# Biaxial strain in the (001) plane as a control on the volume per atom of Ba3HfSn2O9 (P4/mmm)

For Ba3HfSn2O9 (P4/mmm), the question is which biaxial strain in the (001) plane yields a volume per atom of 14.445 Å³ within 0.040 Å³. Calculations with optB88-vdW, carried out in CP2K 2026.2, provide the answer. Calculations are available only at the following settings: -3, -2, -1 and 0 %.

Starting at -1 %, the result is 14.574 Å³. The current value is too high, and the physics offers a clear guide here: stretching a crystal usually gives it more volume. Following this, the search turns to -3 %, where the value is 14.178 Å³. A straight line through the last two runs reaches the target at about -1.7 %. The nearest available setting is -2 %, which gives 14.373 Å³. It is not possible to reach 14.445 Å³ within the tolerance with the available settings. The two neighbouring settings -2 % and -1 % give results on either side of it, the closer being -2 % at 14.373 Å³. Taking a straight line between them, the target would correspond to about -1.6 %.